At which biaxial strain in the (0001) plane does the band gap of ZrHf4Se10 (P-3m1) reach 0.45 eV, within 0.02 eV? I answer this with r2SCAN+D3(BJ) calculations in VASP 6.6.1. Runs are available at -2.4, -1.6, -0.8 and 0 % and at no other settings.

The first run, at 0 %, gives 0.69 eV. My first run used the setting at one end of the range, and its result came out too high. That leaves only settings on one side, so I ran −1.6 % next, which gives 0.46 eV. That is within the tolerance, so the search ends here.